Among 12 films with (11-20) faces, we search for one with an ionisation energy of 6.75 eV within 0.10 eV, calculating each candidate separately with r2SCAN in VASP.

From earlier calculations we already have the band gap for every candidate:

| candidate | crystal structure | film | band gap (eV) |
|---|---|---|---|
| SrAgAs(11-20) | P6_3/mmc | 8.9 Å | 0.5 |
| InAlN2(11-20) | R3m | 6.6 Å | 1.3 |
| CdO(11-20) | wurtzite | 7.3 Å | 1.0 |
| MgZn4S5(11-20) | R3m | 5.8 Å | 3.3 |
| GeSnSeS(11-20) | R3m | 6.0 Å | 0.9 |
| Ba2TlPCl2(11-20) | P-6m2 | 4.4 Å | 0.7 |
| LaLuO3(11-20) | P3m1 | 3.7 Å | 3.3 |
| SrCuSb(11-20) | P6_3/mmc | 6.7 Å | 0.6 |
| NaYS2(11-20) | R-3m | 5.9 Å | 2.0 |
| MgZnSeS(11-20) | R3m | 8.1 Å | 3.1 |
| Si3Sn(11-20) | P3m1 | 8.0 Å, H-capped | 1.8 |
| BaMgC2O6(11-20) | R-3m | 7.5 Å | 4.4 |

To guide the choice, we use a trend from earlier results for films with (11-20) faces: those with a larger band gap mostly have a higher ionisation energy.

A first calculation on SrAgAs(11-20) returns 3.72 eV.

As the value falls short of the target, the next candidate should have a larger band gap. This is BaMgC2O6(11-20), at 4.4 eV, which gives 6.75 eV.

This is the crystal we were looking for, so the search ends.